### Finding the biaxial strain in the (001) plane that gives Ca2Cu6P5 (I4/mmm) the wanted volume per atom

Using PBE in Quantum ESPRESSO, we look for the biaxial strain in the (001) plane at which the volume per atom of Ca2Cu6P5 (I4/mmm) equals 15.41 Å³ to within 0.04 Å³. Keep in mind that calculations are available only at -2, -1, 0, +1 and +2 %, so the answer has to be one of these settings.

Starting at 0 %, we find 15.28 Å³.
So far the result is too low. Recall that stretching a crystal usually gives it more volume. Following that, we try +2 % next and obtain 15.63 Å³.
A straight line through the last two runs reaches the target at about +0.7 %. The nearest available setting is +1 %, which gives 15.44 Å³.
The result lies within the tolerance, and we are done.